The aim is to find, among 15 crystals of space group Pm, one with a density of 4.6 g/cm³ to within 0.3 g/cm³. Candidates are calculated one after another using PBEsol in VASP 6.6.1. Known values of the mean atomic mass for all candidates appear in the table below.

| candidate | mean atomic mass (u) |
|---|---|
| PdPt3Si4 | 100.50 |
| BaCaSb4 | 110.74 |
| Al5Ga3Sb4As4 | 70.68 |
| ZrSiGeSnO8 | 36.55 |
| Sc2Al3Ga3N8 | 30.76 |
| Zr3VRuMoSi3 | 67.32 |
| Si7Ge8Sn | 56.02 |
| SiGe2Sn4Pb | 106.92 |
| ZnCd3Sn2O8 | 54.86 |
| Mg4CdHgAs4 | 70.99 |
| BaPbC2S2N2Cl2 | 53.16 |
| CoPt3Si2Ge2 | 105.70 |
| NiPdSi2 | 55.32 |
| Ta5Nb2WC6 | 96.18 |
| Hg2BiSbAs2 | 146.96 |

Among crystals of space group Pm, a higher mean atomic mass has mostly gone with a higher density in earlier results. The choice of candidate follows this.

For the first candidate, SiGe2Sn4Pb, the density comes out as 5.9 g/cm³.

A lower mean atomic mass is needed after this high result, and PdPt3Si4, at 100.50 u, is calculated next, giving 11.3 g/cm³.

With PdPt3Si4, the value moves away from the target despite the rule of thumb, so the mean atomic mass cannot be all that counts. The search proceeds. Because the last result is too high, Sc2Al3Ga3N8 is chosen next for its lower mean atomic mass, 30.76 u. It yields 4.4 g/cm³.

This crystal is therefore the one sought, and the search ends.